Selecting a crystal by band gap from among crystals of space group P-42m that contain nitrogen

Target: a band gap of 2.77 eV, within 0.04 eV, among 8 crystals of space group P-42m that contain nitrogen. Candidates are calculated sequentially with r2SCAN in the unnamed code.

The table below gives the known mean atomic mass of every candidate.

```
candidate   mean atomic mass (u)
YAl2InN4                      39
Sc2Ga5InN8                    42
ScAlGa2N4                     33
Al2GaInN4                     37
Al2InBN4                      29
Al2Ga5InN8                    39
ScAl2InN4                     34
Ga5InAs2N8                    45
```

Earlier results for crystals of space group P-42m that contain nitrogen show that those with a higher mean atomic mass mostly have a smaller band gap, and this guides the choice of the next candidate.

The calculation for Sc2Ga5InN8, the first candidate, yields a band gap of 2.43 eV.

The result lies below the target. We therefore move to a lower mean atomic mass and try YAl2InN4 (39 u), which gives 1.73 eV.

Unexpectedly, YAl2InN4 moves the result away from the target, indicating that more than the mean atomic mass is at work. Further candidates are therefore calculated. Since the value is too low, ScAlGa2N4 is tried next because of its lower mean atomic mass of 33 u. Its result is 3.00 eV.

A straight line through the last two results puts the target at a mean atomic mass of about 34 u. Of the remaining candidates, ScAl2InN4 comes closest (34 u), and it gives 2.78 eV.

This crystal meets the target of 2.77 eV, which concludes the search after four runs.